Using PET-OMat-S in UPET, we calculate the shear modulus of 17 crystals that contain indium one by one until we find a value within 1.00 GPa of 26.91 GPa.

Earlier calculations give the following values of formation energy for the candidates:

```
candidate           formation energy (eV/atom)
AlIn5As4P2 (Pmm2)                        −0.27
AlIn5Sb6 (Cm)                            −0.11
GaIn2AsP2 (Cc)                           −0.27
InCu2Sb (P-6m2)                           0.00
Al3Ga2InAs2P4 (Cm)                       −0.44
LaAlInAu3 (P2/m)                         −0.60
ZrInFeAu (P4mm)                          −0.21
In2AsP (P3m1)                            −0.22
Al7InP8 (P-3m1)                          −0.28
AlGaIn2Sb4 (P3m1)                        −0.11
In5BiSb4 (Cm)                            −0.08
Ga2In3As2P3 (R3m)                        −0.26
In4CuAu (I422)                           −0.08
In2BSbAs2 (Imm2)                          0.03
GdInN2 (R-3m)                            −0.71
Ga6In6SbAs2P9 (Pm)                       −0.27
AlIn7Sb5P3 (P3m1)                        −0.11
```

In earlier results for crystals that contain indium, candidates with a higher formation energy mostly showed a lower shear modulus. That trend guides the selection here.

The calculation for AlIn7Sb5P3, our first candidate, returns 19.33 GPa. Since the value is too low, the next choice is In2AsP, whose formation energy of −0.22 eV/atom is lower. It yields 27.57 GPa. That meets the requirement, and this crystal is the one the search was after. The search took two runs.